The task is to find the pressure at which IrMoO4 (Cmmm) has a mean nearest-neighbour distance of 1.9610 Å, to within 0.0030 Å. The mean nearest-neighbour distance is calculated with PET-OMat-S in UPET 0.3.1. We are restricted to runs at 0, 5, 10, 15 and 20 GPa.

The first run, at 0 GPa, gives 2.0062 Å. The value so far is too high. Since pressure usually brings the atoms closer together, the next setting to try is 5 GPa, which gives 1.9891 Å. A linear estimate based on the last two runs gives about 13.2 GPa. Running at the nearest setting, 15 GPa, yields 1.9610 Å. Since this value lies within the tolerance, no further run is needed.

The runs described so far are summarised in the following table, in the order they were made.

| pressure (GPa) | mean nearest-neighbour distance (Å) |
|---|---|
| 0 | 2.0062 |
| 5 | 1.9891 |
| 15 | 1.9610 |